To find the pressure that brings the lattice parameter c of Cd (hcp) to 5.2463 Å (tolerance 0.0100 Å), we ran a series of PBEsol calculations in VASP. Within this study, runs can be made at 0, 2, 4 and 6 GPa and at no other setting.

Starting from 0 GPa, we obtain 5.4741 Å. At this stage the result was too high. It is known that pressure usually shortens the lattice parameters, so 2 GPa was chosen next, giving 5.3689 Å. A straight line through the last two runs reaches the target at about 4.3 GPa. The nearest available setting, 4 GPa, gives 5.3021 Å. Linear estimation from the last two results places the target near 5.7 GPa, so we ran 6 GPa, which yields 5.2476 Å. The result agrees with the target of 5.2463 Å within the tolerance, so the search stopped here.

In the following table, the runs are collected in the order in which they were carried out.

```
pressure (GPa)   c (Å)
0               5.4741
2               5.3689
4               5.3021
6               5.2476
```